The task is to find the biaxial strain in the (001) plane at which Ag2PbO2 (C2/c) has a volume per atom of 18.277 Å³, within 0.040 Å³, using CHGNet 0.3.0 calculations in the chgnet package. Not every setting is open to calculation. Runs can be carried out at -4.5, -3, -1.5 and 0 % only.

Starting at 0 %, the calculation gives 18.518 Å³. The result so far is too high, and physics points the way: stretching a crystal usually gives it more volume. Moving accordingly to -3 % gives 18.044 Å³. A linear estimate puts the target at about -1.5 %. With -1.5 % as the closest available setting, the calculation returns 18.291 Å³. This lands close enough to the target of 18.277 Å³, and the search stops there.